**Screening of crystals that contain lithium for a target maximum zone-centre phonon frequency without LO shift**

Calculations with WC in SIESTA were performed for one candidate at a time, to identify which of 13 crystals that contain lithium has a maximum zone-centre phonon frequency without LO shift of 490.0 cm⁻¹ within 10.0 cm⁻¹. Earlier calculations give the following values of the volume per atom for the candidates.

| candidate | volume per atom (Å³) |
|---|---|
| Li2HgSiSe4 (I-42m) | 23.6 |
| LiSi2 (CdI2 type) | 18.3 |
| LiGa (Fd-3m) | 14.9 |
| LiInSnSb2 (P-4m2) | 32.8 |
| BaLi2Se2 (I4/mmm) | 22.7 |
| CaLiGa (P-6m2) | 22.4 |
| Li2NbSe2 (P-4m2) | 21.0 |
| Li2Lu (cubic Laves) | 21.6 |
| Li2CrSe2 (P-4m2) | 21.0 |
| LiIn2Pd (Heusler) | 17.7 |
| Cs2LiInCl6 (Fm-3m) | 27.2 |
| Li2AgF3 (P6_3/mcm) | 10.7 |
| Li2HCl (R-3m) | 13.0 |

Among crystals that contain lithium, a larger volume per atom has mostly gone with a lower maximum zone-centre phonon frequency without LO shift in earlier results, and the selection was made accordingly.

1. The first candidate is BaLi2Se2, with a maximum zone-centre phonon frequency without LO shift of 416.9 cm⁻¹.
2. To raise the result, a candidate with a smaller volume per atom was selected: LiSi2, with 18.3 Å³. It gives 483.5 cm⁻¹.

With this result within the tolerance, the search is complete. It required two runs.